**Finding the biaxial strain in the (110) plane that gives ZnTe (zinc blende) the volume per atom we want**

At what biaxial strain in the (110) plane does the volume per atom of ZnTe (zinc blende) reach 28.12 Å³, to within 0.03 Å³? In this example we answer that question with rSCAN calculations in GPAW. We are limited to a fixed set of settings here, namely -1.5, -1, -0.5 and 0 %, so no other values can be chosen.

Starting at 0 %, we obtain 28.30 Å³. With the value currently too high, we can use the fact that stretching a crystal usually gives it more volume. This points us to -0.5 %, which gives 28.11 Å³. That is close enough to the target of 28.12 Å³, and we can stop.